At which thickness of a film with (001) faces does the density of states near the Fermi level of WSi2 (I4/mmm) reach 0.58 states/eV per atom, within 0.04 states/eV per atom? This section answers the question with PBE calculations in GPAW 26.7.0. All calculations start from structures relaxed beforehand with PBEsol. Calculations are available only at 3.9, 7.8, 11.7 and 15.6 Å.

At 3.9 Å, the starting point, the value is 1.06 states/eV per atom.

A value that is too high at the extreme setting of the range leaves only one direction open. The search continued with 7.8 Å and obtained 0.60 states/eV per atom.

This satisfies the tolerance around the target 0.58 states/eV per atom, and the search concludes after two runs.